# Adjusting biaxial strain in the (0001) plane to reach a set minimum direct gap for WMoS4 (P-6m2)

At which biaxial strain in the (0001) plane does the minimum direct gap of WMoS4 (P-6m2) come to 1.366 eV, within 0.010 eV? This is determined by calculations with r2SCAN+rVV10 in VASP. Only 0, +0.75, +1.5 and +2.25 % are available as settings for the runs.

Run 1 at 0 %: 1.607 eV. With +1.5 %, the next run gives 1.440 eV. This follows from the first run, which used the outermost setting and returned a value that was too high, so only one side of the range was left to search. By a linear estimate the target lies at about +2.16 %. The nearest setting, +2.25 %, is run next and gives 1.365 eV. This agrees with the target within tolerance, which ends the search.